**Finding the biaxial strain in the (001) plane that gives BaPd2Sb2 (P4/mmm) a chosen minimum optical phonon frequency**

Here we search for one setting. What biaxial strain in the (001) plane brings the minimum optical phonon frequency of BaPd2Sb2 (P4/mmm) to 45.30 cm⁻¹? We accept any result within 0.50 cm⁻¹. The runs use VASP 6.6.1 with PBEsol. Our choice is limited to -2, -1, 0, +1 and +2 %. Any other setting is outside what we can compute.

First try: 0 %. This gives 49.44 cm⁻¹. We are too high, and one point says nothing about the slope. Next we run at -1 %, and get 52.17 cm⁻¹.

The last step went the wrong way. So we go to the other side, to +1 %. It gives 46.95 cm⁻¹. A linear estimate gives about +1.6 %. We pick +2 %, the closest available setting. The run gives 45.03 cm⁻¹. The result lies within the tolerance. The search is over after four runs.